The strain along [0001] under uniaxial stress is sought at which NiSb (NiAs type) has a mean nearest-neighbour distance of 2.5985 Å, within 0.0020 Å, using calculations with r2SCAN in VASP. No settings other than -2, -1, 0, +1 and +2 % were accessible to the calculations.

The initial run at 0 % yields 2.5848 Å.
The result is too low, and because stretching a crystal usually moves its atoms apart, the search moves to +1 %, where the value is 2.5980 Å.
This falls within the tolerance, which concludes the search.